# Matching a desired longitudinal speed of sound within a set of crystals of three elements

The task is to find, among 14 crystals of three elements, a crystal whose longitudinal speed of sound is 7.683 km/s, allowing a deviation of 0.200 km/s. We calculate the candidates one after another with MACE-MPA-0 in MACE.

We start from earlier calculations, which provide the volume per atom of each candidate. The following table summarizes them.

| candidate | structure | volume per atom (Å³) |
|---|---|---|
| ZnAu2O4 | I4_1/amd | 14.73 |
| CoNiSn2 | P-3m1 | 17.38 |
| ZrTi2N3 | C2/c | 10.57 |
| AlWN2 | P3m1 | 11.14 |
| Ni4Sb3S5 | R3 | 17.08 |
| Mg3SeO6 | R-3 | 10.63 |
| In8AgAu | C222 | 25.76 |
| Mg4ZnS5 | C2/m | 17.50 |
| In3Ag3Sb2 | Pmm2 | 26.57 |
| ScInN2 | P4/mmm | 12.25 |
| Cd2As2O7 | Fd-3m | 11.22 |
| GaIn2N3 | Cm | 14.55 |
| TiTaAl2 | Pmmm | 16.30 |
| Ta3Nb3Si4 | Amm2 | 15.44 |

Earlier results for crystals of three elements show that those with a larger volume per atom mostly have a lower longitudinal speed of sound. We use this trend to guide our choice. The first candidate is ZrTi2N3, with a calculated longitudinal speed of sound of 8.270 km/s. The result lies above the target. We therefore turn to ScInN2, which has a larger volume per atom of 12.25 Å³, and obtain 7.252 km/s. The last two results define a straight line, which reaches the target at a volume per atom of approximately 11.54 Å³. The remaining candidate nearest to this is Cd2As2O7, with 11.22 Å³, and it gives 6.727 km/s. Contrary to the rule of thumb, Cd2As2O7 moves the result away from the target. We should keep in mind that other factors besides the volume per atom play a part. Since the value is too low, the next candidate should have a smaller volume per atom. We take Mg3SeO6 (10.63 Å³) and find 7.760 km/s. Since the value lies within the tolerance, this is the crystal we set out to find. In total the search required four runs.